**Finding the share of Ba replaced by Sr that gives Ba3ZrTi2O9 (P-3m1) its wanted density**

For Ba3ZrTi2O9 (P-3m1), we search for the share of Ba replaced by Sr that yields a density of 5.6 g/cm³ within 0.1 g/cm³, running PBEsol calculations in ABINIT. Runs are available at 0, 33.3, 66.7 and 100 % and at no other settings.

At 33.3 %, the first calculation yields 5.9 g/cm³.

The value lies above the target. One run alone does not reveal the direction, so we try 0 % next and obtain 6.2 g/cm³.

Drawing a straight line through the two latest results puts the target near 67 %. At 66.7 %, the closest setting on offer, the result is 5.6 g/cm³.

With this result inside the tolerance, the search concludes.

All of these runs appear in the following table, in the order in which they were carried out.

| share replaced (%) | density (g/cm³) |
|---|---|
| 33.3 | 5.9 |
| 0 | 6.2 |
| 66.7 | 5.6 |